## Finding the biaxial strain in the (0001) plane at which TaWSiC (R3m) reaches a set strain normal to the plane

Problem: at which biaxial strain in the (0001) plane does the strain normal to the plane of TaWSiC (R3m) reach −2.6 %, within 0.2 %? Calculations with PBE in VASP answer this. Runs can be done only at -2, -1, +1 and +2 %.

Starting at −2 %, the result is 2.4 %. Here the value is too high. It is known that a crystal that is stretched in a plane usually gets thinner across it, so −1 % is chosen next. The run gives 1.2 %.

From the last two runs, a linear estimate gives about +2.2 %. Of the settings available, +2 % is nearest: −2.5 %. That result is close enough to the target of −2.6 %, and the search stops after three runs.